Search among crystals that contain silicon for a target bulk modulus

Of 9 crystals that contain silicon, which reaches a bulk modulus of 198.9 GPa, within 2.0 GPa? Calculations with PET-OMat-S in UPET 0.3.1 answer this, one candidate at a time. The volume per atom of each candidate, known from earlier calculations, is listed below.

| candidate | volume per atom (Å³) |
|---|---|
| W3Si4Ge2 (Cm) | 14.233 |
| NiRu3Si4 (R3) | 12.740 |
| NiPt3Si4 (Cm) | 14.536 |
| ZrPdRuSi2 (I-4m2) | 15.746 |
| Si11Sn (C222) | 16.485 |
| WSiC2 (R3m) | 11.710 |
| Zr2Hf4TiIrSi8 (Pm) | 16.608 |
| CoIrRuSi6 (Imm2) | 14.281 |
| TiTaSi4 (P2/c) | 14.445 |

Within crystals that contain silicon, earlier results show volume per atom and bulk modulus mostly moving in opposite directions, a larger volume per atom with a lower bulk modulus. This guides the search.

1. The search starts with TiTaSi4, which gives 159.1 GPa.
2. The result lies below the target, so NiRu3Si4 is tried next, as its volume per atom is smaller (12.740 Å³). It gives 206.1 GPa.
3. This is too high, so the next candidate has a larger volume per atom: W3Si4Ge2, with 14.233 Å³. It gives 198.1 GPa.

That is close enough to the target, and this crystal is the one looked for.